**Finding a crystal with a wanted density among crystals that contain niobium**

We want to find, among 10 crystals that contain niobium, one with a density of 7.19 g/cm³ give or take 0.20 g/cm³. Each candidate is calculated in turn using Quantum ESPRESSO 7.5 with revPBE. For every candidate the mean atomic mass is known in advance, as shown here.

```
candidate	structure	mean atomic mass (u)
NbSiC	P4/nmm	44
Nb3AlPtMo3	R3	99
NbWCN	P3m1	76
Nb2C	CdI2 type	66
Nb3Ir	Pm-3n	118
NbAl2	P6/mmm	49
NbB2	P6/mmm	38
TiNbCu2	Pmmm	67
NbC2	P6/mmm	39
NbGa2	P6/mmm	77
```

Previous results for crystals that contain niobium show density mostly increasing with mean atomic mass, so the candidates are chosen with that in mind. We start with NbWCN, which gives 11.53 g/cm³. Above target. Going to a lower mean atomic mass, we calculate NbB2 (38 u) and get 6.79 g/cm³. A straight line through the last two results puts the target at a mean atomic mass of about 41 u. Of the candidates left, NbC2 comes nearest with 39 u, and it gives 7.06 g/cm³. NbC2 comes out at 7.06 g/cm³, close enough to 7.19 g/cm³. That completes the search in three runs.